Which of 12 crystals that contain titanium has a formation energy of −1.22 eV/atom, within 0.10 eV/atom? We calculate the formation energy for one candidate at a time, using LDA in SIESTA 5.4.2.

We start from values found in earlier calculations. The following table gives the mean nearest-neighbour distance for each candidate.

```
candidate,mean nearest-neighbour distance (Å)
Ti2NbVS8 (Pmmm),2.334
Ti3TaSi8 (C222),2.511
Ti2Pb2P3F3 (Pmmm),2.312
Ti2W2Se7S (Pm),2.496
TiCrAlC (P-3m1),2.160
Hf2TiVO8 (Imm2),1.933
CdTiO3 (Pnma),2.004
TiNbMo2 (C2/m),2.686
HfTi2W3N6 (P3m1),2.150
TiTa2W (Heusler),2.765
TiBeN2 (P-6m2),1.796
PbTiO3 (cubic perovskite),2.109
```

In earlier results for crystals that contain titanium, crystals with a larger mean nearest-neighbour distance mostly show a higher formation energy. The choice of candidate follows this trend.

We start the search with PbTiO3 and obtain −2.76 eV/atom. Too low. To bring the value up, we move to a larger mean nearest-neighbour distance. The next candidate is Ti3TaSi8 with 2.511 Å, and it gives −0.66 eV/atom. The last two results define a straight line. It reaches the target at a mean nearest-neighbour distance of roughly 2.404 Å, so we take Ti2NbVS8, with 2.334 Å. The result is −1.27 eV/atom. That is close enough to −1.22 eV/atom, and the search ends with this crystal.